### Search over biaxial strain in the (001) plane for a given density in TiSi2C3 (I-4m2)

For TiSi2C3 (I-4m2), the biaxial strain in the (001) plane that gives a density of 3.48 g/cm³, within 0.01 g/cm³, is sought here with PBE in the unnamed plane-wave code. The accessible settings are limited to -2, -1, 0, +1 and +2 %, and no intermediate values can be run.

A first run at +1 % yields 3.36 g/cm³.

At this stage the value is too low. Given that stretching a crystal usually lowers its density, −1 % is the setting to try next, and it gives 3.44 g/cm³.

Next, a linear estimate through the last two runs gives about −2.0 %, so the run is made at −2 %, the nearest available. It gives 3.48 g/cm³.

Here the result falls within the tolerance, which concludes the search.